I want the thickness of a film with (110) faces at which ScTaCo2 (P4/mmm) has a net spin moment per atom of 0.18 μB, to within 0.01 μB. To find it, I run PBE calculations in VASP. Only the following settings can be computed: 6.5, 8.7, 10.9 and 13.1 Å.

At 8.7 Å I obtain 0.15 μB.

The value is below the target. To learn which direction raises it, I run a second point at 6.5 Å and get 0.07 μB.

Since the last step went the wrong way, I reverse and calculate at 10.9 Å. The result is 0.18 μB.

This satisfies the tolerance, so no further run is needed.

Here is the full list of runs, kept in the order I ran them.

| thickness (Å) | net moment per atom (μB) |
|---|---|
| 8.7 | 0.15 |
| 6.5 | 0.07 |
| 10.9 | 0.18 |